At which strain along [010] under uniaxial stress does the uniaxial stress of NiCu (C2/m) come to 2.72 GPa, within 0.50 GPa? Calculations with LDA in VASP answer this. The available settings are limited to -2.4, -1.2, +1.2 and +2.4 %, and no runs are possible between or beyond them.

At -1.2 %, the first calculation gives -2.98 GPa.

With the result too low, the choice of the next setting follows from the fact that more stretching needs more tensile stress. Running +1.2 % gives 2.43 GPa. The value falls within the tolerance of the target, which completes the search in two runs.